Crystals of space group P3m1 with a chosen maximum zone-centre phonon frequency without LO shift

Search among 11 crystals of space group P3m1 for a maximum zone-centre phonon frequency without LO shift of 312.18 cm⁻¹, within 20.00 cm⁻¹. Each maximum zone-centre phonon frequency without LO shift is calculated separately, with PBEsol in VASP 6.6.1. Each candidate has a known volume per atom from earlier work. The values are these:

<table>
<tr><th>candidate</th><th>volume per atom (Å³)</th></tr>
<tr><td>Hg4Te3Se</td><td>33.2</td></tr>
<tr><td>TiTaC</td><td>13.1</td></tr>
<tr><td>HgPbTeSe</td><td>35.9</td></tr>
<tr><td>Al2GaSb3</td><td>29.1</td></tr>
<tr><td>YGa2N3</td><td>13.4</td></tr>
<tr><td>ScAgS2</td><td>20.1</td></tr>
<tr><td>Sn2SeS</td><td>26.3</td></tr>
<tr><td>Al6Sb3As2P</td><td>25.6</td></tr>
<tr><td>Al3CoCu</td><td>13.8</td></tr>
<tr><td>Si2PbC3</td><td>12.7</td></tr>
<tr><td>ZnCd3Se2S2</td><td>25.0</td></tr>
</table>

Earlier results for crystals of space group P3m1 show a trend. Those with a larger volume per atom mostly have a lower maximum zone-centre phonon frequency without LO shift. This guides the choice.

First candidate: YGa2N3, giving 698.23 cm⁻¹.

Since the result is too high, the next candidate has a larger volume per atom. This is Sn2SeS, with 26.3 Å³. Its result: 221.28 cm⁻¹.

Linear estimate from the last two results: a volume per atom of about 23.8 Å³. The nearest remaining candidate is ZnCd3Se2S2 (25.0 Å³). Result: 313.90 cm⁻¹.

This is the crystal that was sought.